Reaching a target maximum zone-centre phonon frequency without LO shift for AlBP2 (P-4m2) by adjusting the biaxial strain in the (110) plane

In this example we search for a value of the biaxial strain in the (110) plane. At that value, the maximum zone-centre phonon frequency without LO shift of AlBP2 (P-4m2) should be 673.9 cm⁻¹, give or take 0.4 cm⁻¹. We use PET-OMat-S in UPET for every run. Only the following settings can be chosen for a run: -2.25, -1.5, -0.75 and 0 %.

The first run is at −1.5 %. It gives 676.1 cm⁻¹.
The target is lower than this. With only one run, the direction is unknown. So we also calculate at 0 %, which yields 670.2 cm⁻¹.
Let us use a straight line through the last two results. It suggests about −0.94 %. The closest setting we can run is −0.75 %. The result there is 673.7 cm⁻¹.
This is within the tolerance. So the search stops here.